Using AM05 in SIESTA, calculate the Fermi velocity of 9 crystals of space group P-6m2 one by one until one comes to 4.329 ×10⁵ m/s within 0.300 ×10⁵ m/s.

The mean atomic mass of each candidate is already known:

| candidate | mean atomic mass (u) |
|---|---|
| BaAlSi | 64 |
| NbMoAs2 | 85 |
| VMoN2 | 44 |
| NbMoN2 | 54 |
| InCu2Sb | 91 |
| Cu2TeSe | 83 |
| Au3Sn | 177 |
| TaMoN2 | 76 |
| Cu2SeS | 60 |

Guide for the search: among crystals of space group P-6m2, the mean atomic mass and the Fermi velocity have mostly risen together in earlier results, a higher mean atomic mass going with a higher Fermi velocity.

Run 1: VMoN2, with a Fermi velocity of 3.801 ×10⁵ m/s. Going to a higher mean atomic mass because the value is too low: Cu2SeS, mean atomic mass 60 u, result 4.658 ×10⁵ m/s. From a linear estimate the target should lie at a mean atomic mass of about 54 u. The nearest candidate still untried is NbMoN2, at 54 u, which gives 4.119 ×10⁵ m/s. Match found: this is the crystal that was looked for. Search closed.